The target is a maximum zone-centre phonon frequency without LO shift of 132.48 cm⁻¹, within 20.00 cm⁻¹, among 12 crystals of three elements. Each candidate's maximum zone-centre phonon frequency without LO shift is calculated in turn with PBE in the unnamed code.

Each candidate's mean atomic mass is known beforehand and listed here.

| candidate | mean atomic mass (u) |
|---|---|
| In3BN4 (Cmc2_1) | 51.41 |
| MgZnSe2 (P3m1) | 61.91 |
| MnPd2Ge (Heusler) | 85.10 |
| Sr3Mg3N4 (P2/m) | 39.18 |
| ZnCd2Ag (Heusler) | 99.52 |
| FeSbO3 (R3c) | 45.12 |
| LiCdC12 (P6/mmm) | 18.82 |
| TaNb5N6 (P-62m) | 60.79 |
| NiCu6Pt (Fm-3m) | 79.38 |
| LaAl3Ag (I4mm) | 65.55 |
| CsCaCl3 (cubic perovskite) | 55.87 |
| TiNbO4 (P-42_1m) | 34.13 |

Among crystals of three elements, a higher mean atomic mass has mostly gone with a lower maximum zone-centre phonon frequency without LO shift in earlier results. That guided the choice here.

I started with CsCaCl3. Its maximum zone-centre phonon frequency without LO shift comes out as 235.82 cm⁻¹. Since the value is too high, the next choice is TaNb5N6, whose mean atomic mass is higher at 60.79 u. The result is 593.47 cm⁻¹. Contrary to expectation from mean atomic mass, the result for TaNb5N6 lies further from the target. The search continues with another candidate. Since the value is too high, the next choice is MnPd2Ge, whose mean atomic mass is higher at 85.10 u. The result is 194.17 cm⁻¹. Above the target. ZnCd2Ag has a higher mean atomic mass, 99.52 u, and gives 118.82 cm⁻¹. This is the crystal in question. The search is finished after four runs.